Which of 11 crystals that contain lutetium has a shear modulus of 21 GPa, within 2 GPa? The shear modulus is calculated with SevenNet-0 in SevenNet 0.13.0, one candidate at a time.

For each candidate, the formation energy is already known from earlier calculations and is given below.

| candidate | structure | formation energy (eV/atom) |
|---|---|---|
| LiLuRhSb | F-43m | −0.793 |
| LaLu3S4 | Pm-3m | −1.903 |
| LuGaO3 | R-3 | −2.730 |
| LaLuSn6 | P4/mmm | −0.479 |
| LaLuPCl | R3m | −1.688 |
| Lu3ScAl2Ga2O12 | R3 | −3.024 |
| LuAl2BiO6 | R3 | −2.714 |
| GdLuO3 | P3m1 | −3.545 |
| LuYSi2O7 | C2 | −3.292 |
| LuSc7Te | P-6 | −0.294 |
| LaLuRh6B4 | P6/mmm | −0.713 |

Since earlier results for crystals that contain lutetium show that those with a higher formation energy mostly have a lower shear modulus, the formation energy of each candidate offered a guide to where its shear modulus would lie.

1. The search starts with Lu3ScAl2Ga2O12, which gives a shear modulus of 76 GPa.
2. With the value too high, a candidate with a higher formation energy follows. LaLuSn6, whose formation energy is −0.479 eV/atom, gives 7 GPa.
3. The last two results, joined by a straight line, point to a formation energy of about −0.995 eV/atom. Running LiLuRhSb (−0.793 eV/atom), the nearest remaining, gives 21 GPa.

This is the crystal sought, since its result meets the target of 21 GPa.